The question here is at which thickness of a film with (11-20) faces the mean nearest-neighbour distance of Nb2CN (P-6m2) reaches 2.0877 Å, within 0.0030 Å. We answer it with PET-OMAD-S calculations in UPET. Only the settings 4.5, 6, 7.4 and 8.9 Å were available for the runs.

We begin at 8.9 Å, which yields 2.1432 Å. The starting setting was at one end of the range, and the value it produced is too high. This leaves only settings on one side to try. We therefore continue with 6 Å, which yields 2.1038 Å. The last step went the right way but not far enough, so the next run is at 4.5 Å, further on. It gives 2.0857 Å. This lies within the tolerance, which completes the search.